At which biaxial strain in the (0001) plane does the band gap of SiC (P6_3mc) attain 2.21 eV, within a tolerance of 0.01 eV? This question is addressed by PBE calculations in FLEUR MaX-R8.1. Structural relaxation preceded the present calculations and was carried out with PBEsol. Runs could be performed exclusively at -2.4, -1.6, -0.8 and 0 %, and no intermediate settings were considered.

The search starts at 0 % and returns 2.23 eV.

A result that is too high at the outermost setting leaves only one direction open. The subsequent run therefore used -0.8 %, for which the value was 2.17 eV.

Although -0.8 % and 0 % are neighbouring settings whose results enclose the target of 2.21 eV, both remain outside the tolerance. The search therefore ends without a match. The closest result, 2.23 eV, belongs to 0 %, and interpolation suggests that the target would be reached at about -0.27 %.